Among 8 crystals of space group P-1, a crystal with a band gap of 4.332 eV, within 0.200 eV, is sought. Candidates are calculated one after another with HSE06@PBE, using GPAW 26.7.0. Structural relaxation had been performed separately, with PBEsol, before the values reported here were computed. Values of mean atomic mass, already available for each candidate, are as follows.

```
candidate,mean atomic mass (u)
Na2ZrSe3,62
ZrSiGeSnO8,37
La3GeI5,125
SrCaMg2O8,25
La3CI5,118
Ca2MgBi2H4O10,36
La3SiI5,120
TaNbO5,51
```

Earlier results for crystals of space group P-1 show that those with a higher mean atomic mass mostly have a smaller band gap. This guides the choice of candidates.

The search starts with La3SiI5, for which the calculation gives 0.777 eV.

Since the value falls short of the target, the next candidate should have a lower mean atomic mass. The calculation for ZrSiGeSnO8, whose mean atomic mass is 37 u, gives 4.284 eV.

With this result inside the tolerance, the search identifies this crystal as the one sought.